Task: among 9 films that contain silicon, find one with a density of states near the Fermi level of 0.41 states/eV per atom ± 0.01 states/eV per atom. Candidates are calculated one by one with PBEsol in VASP.

For reference, the mean nearest-neighbour distance of each candidate, known from previous calculations, is tabulated here.

<table>
<tr><th>candidate</th><th>crystal structure</th><th>film</th><th>mean nearest-neighbour distance (Å)</th></tr>
<tr><td>PdPtSi(10-10)</td><td>P-62m</td><td>11.1 Å</td><td>2.4095</td></tr>
<tr><td>Pd6Si2Ge(10-10)</td><td>P-62m</td><td>5.7 Å</td><td>2.3928</td></tr>
<tr><td>TiNiSi4(101)</td><td>P4/mmm</td><td>6.3 Å</td><td>2.3516</td></tr>
<tr><td>TiIrSi2(110)</td><td>Pmc2_1</td><td>8.9 Å</td><td>2.3961</td></tr>
<tr><td>Ni3Pt2Si5(010)</td><td>–</td><td>8 Å, Pt at the surface</td><td>2.3188</td></tr>
<tr><td>ScHfSi(10-10)</td><td>P6_3/mmc</td><td>8.1 Å</td><td>2.7579</td></tr>
<tr><td>Ga2CuSiN4(11-20)</td><td>P-6m2</td><td>6.4 Å</td><td>1.8351</td></tr>
<tr><td>TiSiGe(010)</td><td>C2/c</td><td>8.4 Å</td><td>2.5402</td></tr>
<tr><td>TaSi2(001)</td><td>I4/mmm</td><td>8.2 Å</td><td>2.5446</td></tr>
</table>

In earlier results for films that contain silicon, the density of states near the Fermi level is mostly higher where the mean nearest-neighbour distance is larger. This was taken as a guide for the search among films that contain silicon.

The first candidate is TiIrSi2(110). Its density of states near the Fermi level comes out as 0.46 states/eV per atom. To bring the value down, TiNiSi4(101) is calculated (mean nearest-neighbour distance 2.3516 Å, smaller): 0.41 states/eV per atom. The crystal sought is therefore this one. No further candidates were examined.